At which share of In replaced by Al does the volume per atom of AgInTe2 (I-42d) reach 34.0 Å³, within 0.2 Å³? Calculations with r2SCAN in VASP 6.6.1 answer this question. Only the following settings are available for the runs: 0, 25, 50, 75 and 100 %.

Starting at 25 %, the calculation yields 33.2 Å³.
One run leaves the direction open, and the value is too low. The second run, at 50 %, gives 32.3 Å³.
The last two runs, joined by a straight line, point to about 3 %. Taking the nearest setting, 0 %, gives 34.1 Å³.
The target of 34.0 Å³ is met within the tolerance, and no further runs are needed.